**A search through crystals that contain phosphorus for a given transverse speed of sound**

Which of 13 crystals that contain phosphorus has a transverse speed of sound of 3.49 km/s, within 0.09 km/s? We calculate the transverse speed of sound for one candidate at a time. Each run uses MACE-MPA-0 in MACE. The mean atomic mass is already known for each candidate. The table lists it.

```
candidate   structure  mean atomic mass (u)
MgGePN           P3m1                  35.5
Al3In2As4P       Imm2                  64.1
HfP2S6           Fdd2                  48.1
CuPSe            Pnma                  57.8
Ga3AsP2         I-4m2                  57.7
Ta4PBr           P4mm                 139.1
In3As2P         I-4m2                  87.5
BaNa3Sr2P3       Amm2                  52.7
Al7Sb3P4          R3m                  48.4
AlGaTlP3         Imm2                  65.7
Al3P2N           P3m1                  26.2
GaIn2As2P       I-4m2                  80.0
InPO4            Cmmm                  35.0
```

Earlier results for crystals that contain phosphorus show a trend. Those with a higher mean atomic mass mostly have a lower transverse speed of sound. We use this to choose the next candidate.

We begin with Ta4PBr, which gives 1.70 km/s. We are below the target. Next is GaIn2As2P, with a lower mean atomic mass of 80.0 u. Its result is 2.28 km/s. The result is below the target. The next candidate should have a lower mean atomic mass. We take InPO4, whose mean atomic mass is 35.0 u. It gives 4.26 km/s. The last two results give a linear estimate. The target should lie at a mean atomic mass of about 52.5 u. Among those left, BaNa3Sr2P3 is closest at 52.7 u. It yields 2.80 km/s. Draw a straight line through the last two points. It meets the target at a mean atomic mass of about 44.3 u. We take HfP2S6, with 48.1 u, which gives 1.27 km/s. The result for HfP2S6 moved away from the target. This goes against the rule of thumb. So the mean atomic mass is not all that counts. We continue the search. We are below the target. Next is MgGePN, with a lower mean atomic mass of 35.5 u. Its result is 3.48 km/s. This is the crystal we were looking for. The search stops here.